For TiO2 (Pbcn), the band gap depends on strain along [010] under uniaxial stress. Which value gives 2.52 eV, within 0.01 eV? PBE calculations in CP2K decide. The choice of settings is fixed. Calculations can be done at -3, -2, -1 and 0 %, and at no other values.

First try: 0 %. This gives 2.55 eV.

Because the first run sat at the end of the range and came out too high, only one side can be searched. -1 % is tried next. It yields 2.52 eV.

It meets the tolerance. In total the search took two runs.